Matching a wanted density within a set of crystals of two elements

The task is to find, among 11 crystals of two elements, a crystal with a density of 6.35 g/cm³, within 0.40 g/cm³. We calculate the density for one candidate after another, with PBE in VASP 6.6.1. Each candidate comes with a known mean atomic mass, listed here.

```
candidate,structure,mean atomic mass (u)
HgMo,P4/mmm,148.3
Mg5O,P6_3/mmc,22.9
Ta2Sn,I4/mmm,160.2
TiC2,Fddd,24.0
TiSe,NiAs type,63.4
Ca4Au,I-43m,71.5
Pb3F,Cu3Au type,160.1
Al6N,P-3m1,25.1
In4Ru,I4/m,112.1
GaN,P4/nmm,41.9
BiTe,Pm,168.3
```

Earlier results for crystals of two elements show that those with a higher mean atomic mass mostly have a higher density. We use this to guide the choice of candidates.

For HgMo, the first crystal we calculate, the density is 13.62 g/cm³. That lies above the target, so we look for a lower mean atomic mass. The choice is Al6N, whose mean atomic mass is 25.1 u, and the result is 2.91 g/cm³. From a linear estimate based on the last two runs, the target should lie at a mean atomic mass near 64.7 u. The closest candidate left is TiSe, with 63.4 u. Its result is 6.09 g/cm³. With this, the target of 6.35 g/cm³ is met, and the search among the crystals ends.